The pressure at which AlWMo (Imm2) reaches a given mean nearest-neighbour distance

To find the pressure at which AlWMo (Imm2) has a mean nearest-neighbour distance of 2.68 Å (within 0.01 Å), calculations were run with PBE using VASP. The data set contains runs for 0, 4, 8 and 16 GPa, and for no other settings.

The first run, at 16 GPa, gives 2.62 Å. The value so far is too low. Since pressure usually brings the atoms closer together, the next run uses 4 GPa, which gives 2.66 Å. The last two runs define a straight line that meets the target at about -2.0 GPa. The nearest setting available is 0 GPa, where the calculation gives 2.68 Å. The run at 0 GPa gives 2.68 Å, which meets the target of 2.68 Å. In all, three runs were made.